Target: a band gap of 3.77 eV for LaScO3 (Pnma), within 0.01 eV, reached by adjusting the strain along [100] under uniaxial stress. Method: PBEsol, in the unnamed plane-wave code. Within this protocol, a run can be made at each of 0, +1.5, +3 and +4.5 %, and at no setting outside this list.

A first calculation at 0 % returns 3.93 eV. The value obtained at the extreme setting used first is too high. This leaves only the settings on one side to be examined, beginning with +1.5 %, for which the calculation gives 3.90 eV. The change was in the right sense but too small. A run further along, at +3 %, returns 3.84 eV. From the last two results a linear estimate of +4.7 % follows. The nearest available setting to this is +4.5 %, which gives 3.77 eV. This value satisfies the tolerance, so the protocol stops at this point.